The target is a Debye temperature of 474.6 K, within 10.0 K. The candidates are 14 crystals that contain chromium. Each is calculated in turn with PET-OMat-S in UPET 0.3.1. The mean atomic mass is known for all candidates. The table gives it.

```
candidate           mean atomic mass (u)
CrFeC2 (P-6m2)                      33.0
Zr2CrB2 (P4/mbm)                    51.2
Cr2W2PN3 (P3m1)                     68.1
TiNbCr2O8 (Cmmm)                    31.1
Ti3Cr3Al2C4 (P3m1)                  33.5
CrRuN2 (P3m1)                       45.3
MgCr4CoO8 (F-43m)                   29.9
Cr2W2P3N (P3m1)                     72.3
NbCr4N5 (Immm)                      37.1
NbCr2AlS6 (R3)                      41.6
Ta5CrC3N3 (Imm2)                    86.2
CrCoTe4 (P2_1/c)                   103.6
Cr2Cu2C (P4/mmm)                    48.6
Cr3Re (P4/mmm)                      85.5
```

We limit the rule to crystals that contain chromium. For these, earlier results show that a higher mean atomic mass mostly means a lower Debye temperature. The next candidate is chosen accordingly. The first candidate is NbCr4N5. Its Debye temperature comes out as 652.3 K. The result lies above the target. So we move to a higher mean atomic mass. Cr2W2P3N, with 72.3 u, gives 473.9 K. This crystal fits. The search is complete after two runs.